The aim is to find which of 12 crystals that contain indium has an effective hole mass of 0.90 mₑ, to within 0.02 mₑ. The effective hole mass is calculated for one candidate at a time with LDA in SIESTA 5.4.2. Each structure had already been relaxed with PBE+D3(BJ), and these calculations were performed on the resulting geometries.

The candidates and their band gap, as obtained in earlier calculations, are tabulated below.

| candidate | band gap (eV) |
|---|---|
| Ga7InS8 (P3m1) | 1.2 |
| GaInSeS (R3m) | 0.6 |
| Ga2In2Se3S (Cm) | 0.4 |
| In2SeS (P-6m2) | 0.4 |
| GaInS2 (R3m) | 0.8 |
| InB5N6 (R32) | 3.1 |
| Ga5InSe4S2 (Cm) | 0.7 |
| Ga5InTe5Se (Cm) | 0.5 |
| In4TeSeS2 (Cm) | 0.3 |
| GaInSe2 (Pm) | 0.3 |
| InBi3Se3S3 (R3m) | 0.4 |
| Ga2In2Se3S (P3m1) | 0.4 |

In earlier work on crystals that contain indium, those with a larger band gap were mostly found to have a larger effective hole mass. Candidates are picked with this in mind.

First to be calculated is In4TeSeS2, with an effective hole mass of 0.13 mₑ. This is too low, so a crystal with a larger band gap comes next: InB5N6, whose band gap is 3.1 eV. It gives 0.91 mₑ. This meets the target of 0.90 mₑ to within tolerance, and the search among the crystals ends.